# Screening films with (010) faces for a given ionisation energy

Among 10 films with (010) faces, one with an ionisation energy of 6.4 eV, within 0.2 eV, is sought. Candidates are calculated one at a time with HSE03 in the unnamed code. Before these calculations, all structures had been relaxed with PBEsol. The table lists the band gap for each candidate, taken from earlier calculations.

```
candidate,crystal structure,film,band gap (eV)
Sc2TiSiO7(010),Cm,4.3 Å,4.63
SnO2(010),Pbca,14.5 Å,2.79
ZnCdO2(010),Pmn2_1,18.3 Å,0.64
Y2Hf2O7(010),C2/m,14.1 Å,4.75
Ta2O5(010),Cmmm,13.0 Å,2.09
NbVO5(010),Cm,5.5 Å,2.92
SiGeO4(010),Cmmm,12.2 Å,3.87
Pb5Te2Se2S(010),R3m,8.8 Å,1.39
AlInP2(010),Pmc2_1,13.8 Å,1.98
Y2ScInN4(010),C2/m,6.7 Å,1.60
```

For films with (010) faces, earlier results show that the ionisation energy is mostly higher when the band gap is larger, so the next candidate is chosen with that in mind.

1. Calculated first, Y2ScInN4(010) gives an ionisation energy of 4.0 eV.
2. The result is too low. Next is SiGeO4(010), whose band gap is larger at 3.87 eV, and it gives 8.8 eV.
3. The last two results, joined by a straight line, suggest a band gap of about 2.74 eV. Among the remaining crystals, SnO2(010) at 2.79 eV is closest. It gives 9.2 eV.
4. The result for SnO2(010) moved away from the target, against the rule of thumb, so band gap is not all that counts. The search goes on. Since the value is too high, AlInP2(010) follows, with its smaller band gap of 1.98 eV. The result is 5.7 eV.
5. A linear estimate puts the target near a band gap of 2.14 eV, so Ta2O5(010), the nearest remaining at 2.09 eV, comes next. The result is 6.5 eV.

This crystal meets the target within the tolerance, which ends the search.